# A search among films with (100) faces that contain phosphorus for a given electron affinity

The electron affinity of 10 films with (100) faces that contain phosphorus is not yet known. One with 3.5 eV, within 0.1 eV, is wanted. They are calculated one at a time with r2SCAN in VASP. The structures were relaxed with PBE before these calculations. The candidates and their band gaps from earlier calculations are listed in the table.

| candidate | crystal structure | film | band gap (eV) |
|---|---|---|---|
| LiBeP(100) | P4/nmm | 9.0 Å | 1.66 |
| Ga5As2P3(100) | I-4m2 | 7.9 Å | 1.40 |
| In5As4P(100) | I-4m2 | 6.5 Å | 0.78 |
| Al3Sb2P(100) | I-4m2 | 10.6 Å | 0.65 |
| Ga5Sb2As2P(100) | Imm2 | 8.3 Å | 1.20 |
| Ga2In3P5(100) | I-4m2 | 8.2 Å | 1.52 |
| BaFe2P2O8(100) | P-1 | 4.0 Å | 1.19 |
| In5AsP4(100) | I-4m2 | 4.2 Å | 2.01 |
| Al4Ga2As3P3(100) | – | 8 Å, P at the surface | 1.53 |
| Al2InP3(100) | Cmc2_1 | 17.9 Å | 2.02 |

For films with (100) faces that contain phosphorus, earlier results link band gap and electron affinity. A larger band gap usually comes with a smaller electron affinity. The next candidate is chosen on this basis.

First comes Ga2In3P5(100), with an electron affinity of 3.9 eV. This is above the target. A candidate with a larger band gap is needed, and In5AsP4(100) (2.01 eV) is chosen. It gives 3.5 eV. This is the crystal sought. The search took two runs.